The task was to find, among 9 crystals that contain indium, one whose minimum direct gap was 0.80 eV within 0.06 eV. Candidates were calculated one at a time with HSEsol in VASP 6.6.1. The geometries used here came from an earlier relaxation with r2SCAN.

The mean atomic mass was already known for each candidate and is listed below.

```
candidate   structure  mean atomic mass (u)
Sc5InN6        P4/mmm                  35.3
Y2AlInN4        P-4m2                  47.0
AlIn2Sb2As       Imm2                  95.8
Sc2GaInSe6         R3                  74.8
InCuTe2         I-42d                 108.4
AlInBN3          P3m1                  32.4
ZnIn2SnO6       P-6m2                  51.0
Sc2GaInS6          R3                  46.7
AlGaIn2P4          Cm                  56.3
```

The choice was guided by earlier results for crystals that contain indium: a higher mean atomic mass mostly went with a smaller minimum direct gap.

The first candidate was Sc5InN6, with a minimum direct gap of 1.09 eV. To bring the value down, we picked Y2AlInN4, with a higher mean atomic mass of 47.0 u, and obtained 1.83 eV. The result for Y2AlInN4 moved away from the target, against the rule of thumb, so the mean atomic mass was not all that counted. The search went on. Since the result was too high, we chose Sc2GaInSe6, with a higher mean atomic mass of 74.8 u. It gave 1.62 eV. This was too high, so the next candidate had a higher mean atomic mass: InCuTe2, at 108.4 u. It gave 0.81 eV. It met the target of 0.80 eV, so no further crystals were examined.